A value of the biaxial strain in the (001) plane is looked for at which the volume per atom of YGa3 (Cu3Au type) lies within 0.04 Å³ of 18.83 Å³. The calculations are done in VASP with r2SCAN. Calculations can be run only at the following settings: -3, -2, -1 and 0 %.

At 0 %, the first run gives 19.12 Å³.
The result obtained so far is too high. This can be corrected by using the fact that stretching a crystal usually gives it more volume. On that basis -1 % is chosen, giving 18.82 Å³.
The difference from the target, 18.83 Å³, is now within the tolerance, so the search can be ended.
By interpolation between the runs, a value of exactly 18.83 Å³ is expected at about -0.97 %.